Calculations with PBEsol in Quantum ESPRESSO are used to find at which share of Zr replaced by Sc the Young's modulus of ZrB2 (P6/mmm) comes to 492.4 GPa, within 5.0 GPa. Runs are possible only at 0, 33.3, 66.7 and 100 %.

First run: 0 %, giving 547.0 GPa. The starting setting was at the edge of the range, and its value is too high. So the search can only move one way. Next is 33.3 %, with a result of 526.4 GPa. A straight line through the last two runs reaches the target at about 88 %. The nearest available setting is 100 %. It gives 455.6 GPa. From a straight line through the last two points, the target lies at about 65 %. The run at 66.7 % gives 495.1 GPa. The result meets the target of 492.4 GPa within the tolerance. The search ends after four runs.